**Finding the share of Na replaced by Li that gives NaI (rock salt) the wanted band gap**

The aim here is to find the share of Na replaced by Li at which NaI (rock salt) has a band gap of 4.632 eV, to within 0.060 eV, using rSCAN in GPAW. Before these calculations, all structures were relaxed with r2SCAN. The choice is restricted to the settings 0, 25, 75 and 100 %, since runs are possible at these values only.

Our first run is at 75 % and gives 4.782 eV.

This is too high, and a single run does not show which way to go, so a second run follows at 25 %. It gives 4.461 eV. This search finds no suitable setting. The closest result is 4.782 eV, from 75 %, and it belongs to the neighbouring pair 25 % and 75 %, whose results lie on either side of the target of 4.632 eV without either being within the tolerance. A straight line between them reaches the target at roughly 52 %.